Here we search 14 crystals that contain nitrogen for an elastic constant C44 of 146 GPa, allowing 4 GPa either way. Every calculation is a MACE-MPA-0 run in MACE, made for one candidate before moving on.

For each candidate the formation energy has been calculated before, and the values are listed in the table.

```
candidate	structure	formation energy (eV/atom)
NbSiN2	P3m1	-0.79
Sc4C3N	Pm-3m	-0.59
VWCN	P3m1	-0.36
ZrHf2Nb2N5	R-3m	-1.49
Hf3MoC2N2	P4mm	-1.09
Ta5W5N12	P321	-0.74
InN	wurtzite	0.03
Ga2In2Sb3N	R3m	0.05
VAlN2	P-4m2	-0.96
ZrTi2N2O	I4mm	-1.95
HfTi2CN2	P-3m1	-1.52
Zr2HfNbN4	R3m	-1.58
YSc2GaN4	I4/mmm	-1.31
Mn8CN	Fm-3m	-0.14
```

Previous results for crystals that contain nitrogen suggest that a higher formation energy generally accompanies a lower elastic constant C44. The choice of candidate is guided by this. For the first candidate, Mn8CN, we obtain an elastic constant C44 of 82 GPa. Too low, so a lower formation energy is wanted. We take Hf3MoC2N2 (-1.09 eV/atom), which yields 123 GPa. Drawing a straight line through the two most recent results, we expect the target near a formation energy of -1.62 eV/atom. The closest remaining candidate is Zr2HfNbN4, at -1.58 eV/atom, which yields 148 GPa. That matches the target of 146 GPa, so this crystal is the one sought.